The aim is to find the biaxial strain in the (100) plane at which Al5InN6 (Cm) has a band gap of 2.782 eV, to within 0.004 eV. Calculations were performed with vdW-DF-cx using SIESTA. Structural relaxation was carried out separately, with r2SCAN, before the properties were computed. Results exist for the settings -1.2, 0, +1.2 and +2.4 % only. Intermediate settings were not computed.

Starting at 0 %, the value obtained is 2.813 eV.

This is above the target. Since one run does not show which direction to take, a second run is made at +1.2 %, giving 2.784 eV. With this result the target of 2.782 eV is met within the tolerance, and the search ends.